Which of 15 crystals of space group P2_1/m has a minimum direct gap of 3.093 eV, to within 0.200 eV? We calculate the minimum direct gap for one candidate at a time, using PBE0@PBE in GPAW. A separate method, PBEsol, was used to relax the crystal structures before these calculations were run. We can make use of the mean atomic mass, which is known for every candidate and given in this table.

```
candidate	mean atomic mass (u)
Rb2AgPO4	46.7
GaBiS3	75.0
MgSnO2	43.8
AlBiS3	66.4
Sb4SeS5	72.6
BaCSNCl	46.2
ZrHfO4	55.6
ZrSi2N4	29.1
HfSnO4	60.2
Bi4SeS5	107.5
LaYO3	55.2
InBiS3	84.0
TaNbO5	50.6
NaHO	13.3
RbSO2F	33.7
```

In earlier results for crystals of space group P2_1/m, the mean atomic mass and the minimum direct gap mostly move in opposite directions, with a higher mean atomic mass going with a smaller minimum direct gap. This tells us which candidate to pick. The search starts with ZrHfO4, for which we obtain 7.092 eV. The result is above the target, so the next candidate should have a higher mean atomic mass. We choose Bi4SeS5, with 107.5 u, and get 2.315 eV. The result is below the target, so the next candidate should have a lower mean atomic mass. We choose InBiS3, with 84.0 u, and get 2.883 eV. Using a linear estimate from the last two results, the target should lie at a mean atomic mass of about 75.3 u. The nearest candidate left is GaBiS3, at 75.0 u, which gives 3.063 eV. This lies within the tolerance, so we have found our crystal after four runs.